Question: which of 14 crystals that contain caesium has a band gap of 2.338 eV, within 0.200 eV? The band gap is calculated with HSE06 in VASP 6.6.1, one candidate at a time. A relaxation with PBEsol preceded these calculations. Candidates and their known mean atomic mass:

| candidate | structure | mean atomic mass (u) |
|---|---|---|
| Cs2NaScCl6 | Fm-3m | 54.6 |
| Cs2IF | P4/mbm | 102.9 |
| Cs2TiBr2Cl4 | Imm2 | 68.4 |
| CsLuS2 | P6_3/mmc | 93.0 |
| CsKPb2I6 | P4/mmm | 134.8 |
| CsScCl4 | P4_2/nmc | 53.3 |
| CsInS2 | R-3m | 78.0 |
| CsPbIBr2 | P4/mmm | 125.4 |
| Cs2InAgBr5Cl | I4mm | 92.3 |
| CsNaSe | P4/nmm | 78.3 |
| CsRbAu2Te2 | P2/m | 144.6 |
| CsCu2Cl3 | Cmcm | 61.1 |
| Cs2Ag2Br3Cl3 | Fmm2 | 82.8 |
| Cs2LiInCl4 | P4mm | 66.2 |

Earlier results for crystals that contain caesium show a trend. Those with a higher mean atomic mass mostly have a smaller band gap. This guides the choice. For Cs2Ag2Br3Cl3, the first candidate, the calculation gives 0.000 eV. Too low. Next comes a crystal with a lower mean atomic mass, CsScCl4 (53.3 u). Result: 6.218 eV. Draw a straight line through the last two results. The target falls at a mean atomic mass of roughly 71.7 u. Next: Cs2TiBr2Cl4, with 68.4 u. It gives 2.797 eV. The last result is too high. So a crystal with a higher mean atomic mass is next: CsInS2, with 78.0 u. It gives 3.003 eV. CsInS2 breaks the rule of thumb. Its result lies further from the target. Other factors besides the mean atomic mass matter. The search continues. Since the result is too high, the next candidate has a higher mean atomic mass. This is CsNaSe, with 78.3 u. Its result: 2.249 eV. This is the crystal that was sought.